A maximum zone-centre phonon frequency without LO shift of 339 cm⁻¹, within 20 cm⁻¹, is the target for a search among 10 crystals of space group P3m1. The calculations use PBEsol in the unnamed plane-wave code, one candidate after another. The following table lists the bulk modulus for every candidate, taken from earlier calculations.

```
candidate     bulk modulus (GPa)
Ta2WCN2                    372.4
WMoB                       287.4
Al3CuPt                    135.2
Cd4Te2SeS                   46.9
Zn4SeS3                     74.7
Al3GaIn2N6                 170.6
Hf2NbC2N                   276.1
Y3ScIn4B4N12                85.5
GaIn5SbAs5                  53.8
Ga4SbAs2P                   65.5
```

The search is guided by a trend seen in earlier results for crystals of space group P3m1: where the bulk modulus is higher, the maximum zone-centre phonon frequency without LO shift is mostly higher as well.

The calculation for Hf2NbC2N comes first and yields 633 cm⁻¹. Too high, so the search moves to a lower bulk modulus. The choice is Al3GaIn2N6, with 170.6 GPa, which gives 802 cm⁻¹. The rule of thumb fails for Al3GaIn2N6, whose result moved away from the target. The bulk modulus does not settle the matter alone. Since the value lies above the target, Cd4Te2SeS is chosen next for its lower bulk modulus of 46.9 GPa. It yields 265 cm⁻¹. The last two results, joined by a straight line, call for a bulk modulus near 63.9 GPa. Among those left, Ga4SbAs2P (65.5 GPa) is closest. It gives 352 cm⁻¹. With 352 cm⁻¹, Ga4SbAs2P meets the target of 339 cm⁻¹ after four runs.